To find which of 10 crystals of three elements reaches a volume per atom of 10.623 Å³ to within 0.700 Å³, candidates were calculated in turn using r2SCAN as implemented in GPAW.

The table below gives the known mean atomic mass of every candidate.

```
candidate  structure  mean atomic mass (u)
BeGeAs2        I-42d                  57.9
Ba3SnO4       I4/mmm                  74.3
HfGeO4        I4_1/a                  52.5
Al2CoRu       P4/mmm                  53.5
In4SbP3         Amm2                  84.2
Ta6WC7          C2/m                  96.7
TaTlO3         Fd-3m                  86.7
AgInTe2      P-42_1m                 119.5
MnHO2         P2_1/c                  22.0
MoAsP             Cm                  67.3
```

For crystals of three elements, earlier calculations indicate that the volume per atom is mostly larger where the mean atomic mass is higher. The search made use of this.

The initial candidate, BeGeAs2, has a calculated volume per atom of 19.835 Å³.

Too high a value calls for a lower mean atomic mass, so HfGeO4, with 52.5 u, follows and gives 10.354 Å³.

This crystal is therefore the one that was sought, and the search ended there.